The strain along [0001] under uniaxial stress at which the uniaxial stress of BiFeO3 (R3c) reaches -2.022 GPa, within 0.200 GPa, is sought here by calculations with PET-OMat-S in UPET 0.3.1. The settings considered here are restricted to -1.6, -0.8, +0.8 and +1.6 %.

Starting at -0.8 %, the calculation gives -1.065 GPa. It is known that more stretching needs more tensile stress. With the current value too high, the calculation was therefore repeated at -1.6 %, which yielded -2.139 GPa. The result is therefore sufficiently close to the target of -2.022 GPa, and no further runs were needed. Exactly -2.022 GPa is estimated, by interpolation between the runs, to lie at about -1.513 %.